## The biaxial strain in the (0001) plane at which SiGe (wurtzite) reaches a chosen mean nearest-neighbour distance

For SiGe (wurtzite), the mean nearest-neighbour distance is to be brought to 2.4303 Å, within 0.0030 Å, by choosing the biaxial strain in the (0001) plane. Calculations with PET-OMat-S in UPET at different settings settle the question. Calculations are available only at 0, +1, +2 and +3 %, so the answer has to be chosen from among these settings.

At 0 %, the first run gives a value of 2.4206 Å. The result up to now is too low. It is known that stretching a crystal usually moves its atoms apart, so the setting should be changed in that sense, and we therefore try +2 %, obtaining 2.4436 Å. On a straight line through the last two points, the target lies at about +0.8 %. The closest setting we can use is +1 %, and there the result is 2.4379 Å. Although 2.4303 Å falls between the results for the neighbouring settings 0 % and +1 %, neither of them comes within the tolerance, so the search ends without a match. Of the two, +1 % comes closest with 2.4379 Å, and interpolating linearly between them puts the target near +0.6 %.